### A target entropy at 298 K among crystals of three elements

The search looks among 12 crystals of three elements for one with an entropy at 298 K of 35 J/(K·mol of atoms), within 1 J/(K·mol of atoms). Each candidate is calculated in turn with PET-OMAD-S in UPET.

The following table shows the mean nearest-neighbour distance for each candidate, taken from earlier calculations.

| candidate | structure | mean nearest-neighbour distance (Å) |
|---|---|---|
| TiBeSi | P6_3/mmc | 2.3096 |
| Ga3InAs4 | P-43m | 2.4858 |
| ZnCdTe2 | P-4m2 | 2.6871 |
| Rb4I3Br | Pm-3m | 3.5981 |
| Zn3CdS4 | Cm | 2.3440 |
| Mg2CdS3 | I-4m2 | 2.4587 |
| Ga2AsP | P3m1 | 2.3817 |
| NbAlIr2 | P4/mmm | 2.6341 |
| Al3GaSb4 | P-4m2 | 2.6589 |
| LiAl2Ir | Heusler | 2.5938 |
| YScCu2 | Heusler | 2.8780 |
| AlNiCu2 | P2/m | 2.4717 |

Earlier results for crystals of three elements show that those with a larger mean nearest-neighbour distance mostly have a higher entropy at 298 K. This trend guided the choice of candidates.

1. The search begins with ZnCdTe2, which gives 44 J/(K·mol of atoms).
2. This exceeds the target. Ga2AsP is chosen next, since its mean nearest-neighbour distance of 2.3817 Å is smaller. The result is 31 J/(K·mol of atoms).
3. A linear estimate from the last two results gives a mean nearest-neighbour distance of about 2.4757 Å. The closest remaining crystal is AlNiCu2, at 2.4717 Å. Its result is 29 J/(K·mol of atoms).
4. For AlNiCu2, the value went the wrong way. So the mean nearest-neighbour distance alone does not decide the result. The search goes on. With the value too low, a larger mean nearest-neighbour distance is sought, and Al3GaSb4 (2.6589 Å) is selected. It returns 34 J/(K·mol of atoms).

This is the crystal that was looked for. No further crystals were checked.